# A target electron affinity among films with (110) faces

Let's search 8 films with (110) faces for one whose electron affinity comes to 3.58 eV, within 0.10 eV, calculating one candidate at a time with SCAN in VASP. Just so it's clear where the structures come from, they had been relaxed with PBEsol beforehand, not with the method used for these values. Earlier calculations have the band gap for all the candidates, listed below.

```
candidate         crystal structure                    film  band gap (eV)
Ga2Cu2Te3Se(110)                  –  8 Å, Se at the surface          1.051
ZnS(110)                          –  10 Å, S at the surface          2.955
MgWO4(110)                 I4_1/amd                   9.5 Å          4.326
PtSnS4(110)                    Imma                  10.2 Å          0.816
AlN(110)                  rock salt                   8.6 Å          1.353
SrCaS2(110)                       –  8 Å, Ca at the surface          2.702
SnO2(110)                    rutile                  16.8 Å          1.036
Y2ScInN4(110)                  P4mm                   9.5 Å          1.376
```

Going by earlier results for films with (110) faces, those whose band gap is larger mostly have an electron affinity that is smaller. That steers the next pick.

First up is Y2ScInN4(110), at 2.23 eV. This undershoots. The search turns to PtSnS4(110), whose band gap is smaller at 0.816 eV. The result is 5.24 eV. If the change between the last two results were linear, the target would sit at a band gap of about 1.125 eV. Among those left, Ga2Cu2Te3Se(110) is closest at 1.051 eV. It gives 3.98 eV. The result exceeds the target, and the search turns to a larger band gap. The choice is AlN(110), at 1.353 eV, which yields 3.38 eV. So this is where the search ends up after four runs. From the results so far and the rule we used to steer it, the crystal we want should have a band gap between 1.051 eV and 1.353 eV, with 3.58 eV as the goal. None of the candidates we haven't tried yet falls inside that range. The closest result was for AlN(110), at 3.38 eV.